Sought: one of 12 crystals of space group P6/mmm with a density of 5.812 g/cm³, within 0.400 g/cm³. Candidates are calculated one at a time with revPBE in VASP 6.6.1.

The candidates and their known mean atomic mass are as follows.

\begin{tabular}{lr}
\hline
candidate & mean atomic mass (u) \\
\hline
Te & 127.6 \\
Zn & 65.4 \\
Ir & 192.2 \\
Co & 58.9 \\
Sb & 121.8 \\
Lu & 175.0 \\
TlBi2 & 207.4 \\
ZrB2 & 37.6 \\
Li & 6.9 \\
Ga & 69.7 \\
Cs & 132.9 \\
K & 39.1 \\
\hline
\end{tabular}

The choice is guided by earlier results for crystals of space group P6/mmm: a higher mean atomic mass usually comes with a higher density. First candidate: Lu. Its density comes out as 9.648 g/cm³. This is too high, so the next candidate has a lower mean atomic mass: Te, with 127.6 u. It gives 7.175 g/cm³. Drawing a straight line through the two most recent results points to a mean atomic mass of roughly 101.5 u. Among the candidates left, Sb lies closest, at 121.8 u, and its calculation returned 7.224 g/cm³. Contrary to the rule of thumb, the result for Sb moved away from the target, which shows that mean atomic mass is not all that counts. Since the value is above the target, I choose Ga, whose mean atomic mass is lower at 69.7 u. Its result is 5.830 g/cm³. This is within the tolerance, and the search stops at this crystal after four runs.